Which of 12 crystals that contain tungsten has a volume per atom of 17.81 Å³, within 0.40 Å³, is determined by calculating the volume per atom for one candidate at a time with r2SCAN in the unnamed code. Known values of mean atomic mass for all candidates are given in the following table.

| candidate | structure | mean atomic mass (u) |
|---|---|---|
| WSe | CsCl type | 131.41 |
| WGe2H4 | I4/mmm | 47.59 |
| WS | zinc blende | 107.95 |
| W3Si | Im-3m | 144.90 |
| ZnW | Fd-3m | 124.61 |
| PtW3 | Cu3Au type | 186.65 |
| InW2 | P6/mmm | 160.83 |
| WC2 | I4/mmm | 69.29 |
| MgW | Cmmm | 104.07 |
| WC | rock salt | 97.93 |
| WSe2 | rutile | 113.93 |
| Zn2W | P6_3/mmc | 104.87 |

For crystals that contain tungsten, earlier results indicate that the volume per atom is mostly larger where the mean atomic mass is higher. Candidates are chosen accordingly. Calculation of the first candidate, WC2, yields 9.19 Å³. As the last value lies below the target, W3Si, with a higher mean atomic mass of 144.90 u, follows. It yields 17.36 Å³. A straight-line estimate through the last two results gives a mean atomic mass of about 149.06 u. The nearest remaining candidate, InW2 at 160.83 u, yields 17.87 Å³. This result is close enough to 17.81 Å³, and the crystal is taken as the one sought. In total, three runs were made.